**Selecting from crystals that contain oxygen a crystal of given band gap**

This section follows a search among 10 crystals that contain oxygen for a band gap of 5.7 eV, within 0.2 eV, in which the candidates are calculated one at a time with r2SCAN in GPAW. The table below gives the formation energy of every candidate, taken from earlier calculations.

| candidate | structure | formation energy (eV/atom) |
|---|---|---|
| TaPO | P2_1/c | -1.52 |
| CaCdC2O6 | P2_1/c | -1.96 |
| ZrTi2GeO8 | Pm | -2.92 |
| HfSi2PbO8 | Imm2 | -2.40 |
| MgZnO2 | Pmm2 | -2.22 |
| ZnOsO4 | P2/c | -1.22 |
| CaZr2PbO6 | I-42m | -3.12 |
| CsLaBi2O7 | P4/mmm | -1.69 |
| BaCuO2 | Cmcm | -1.80 |
| LuBO3 | R-3c | -3.32 |

Earlier results for crystals that contain oxygen show that those with a higher formation energy mostly have a smaller band gap. This guides the choice among the candidates.

Taking CsLaBi2O7 as the first candidate, we obtain a band gap of 0.0 eV. To raise the result, a crystal with a lower formation energy is chosen, namely LuBO3 at -3.32 eV/atom, and it yields 5.7 eV. This is the crystal that was sought, and the search ends here.